At which pressure does NdFeO3 (cubic perovskite) reach a mean nearest-neighbour distance of 2.0081 Å, within 0.0030 Å? This is determined by calculations with PBEsol in VASP. The permitted settings are 0, 5, 10, 15 and 20 GPa. No other values can be requested.

The search starts at 0 GPa, which gives 2.0397 Å. Value so far: too high. Physically, pressure usually brings the atoms closer together. The search therefore moves to 5 GPa, with the result 2.0236 Å. From the last two points, a straight line predicts the target at about 9.8 GPa. Running at 10 GPa, the nearest available value, gives 2.0087 Å. This is within the tolerance, and the search ends.